The question addressed here is what biaxial strain in the (100) plane gives WMoSiC (Pmm2) a density of 10.364 g/cm³, allowing a deviation of 0.010 g/cm³. It is answered by calculations with PET-OMAD-S in UPET. Calculations are available only at -0.5, 0, +0.5 and +1 %.

The search begins at 0 %, where the result is 10.454 g/cm³. The result up to this point is too high. Given that stretching a crystal usually lowers its density, the setting +0.5 % is taken next, and it gives 10.396 g/cm³. Fitting a straight line to the two most recent points suggests about +0.78 %. The closest setting that can be used is +1 %, where the result is 10.336 g/cm³. The search ends without a setting that satisfies the tolerance. The target, 10.364 g/cm³, falls between the results for the adjacent settings +0.5 % and +1 %. Of these, +1 % comes closest, giving 10.336 g/cm³. Interpolating linearly, the target would be reached at approximately +0.77 %.